The aim is to find the share of In replaced by Sc at which the mean nearest-neighbour distance of In2Si2O7 (C2/m) reaches 1.7265 Å, within 0.0004 Å. Calculations with SevenNet-l3i5 in SevenNet are used to answer this. Runs can be carried out at 0, 25, 50, 75 and 100 %, and at no other settings.

A first calculation is made at 25 % and gives 1.7306 Å.

Because the value exceeds the target and one run gives no direction, the next calculation is made at 0 %, with the result 1.7329 Å.

According to a linear estimate from the last two runs, the target lies at about 70 %. A run at the nearest available setting, 75 %, gives 1.7263 Å.

This lies within the tolerance, and the search ends.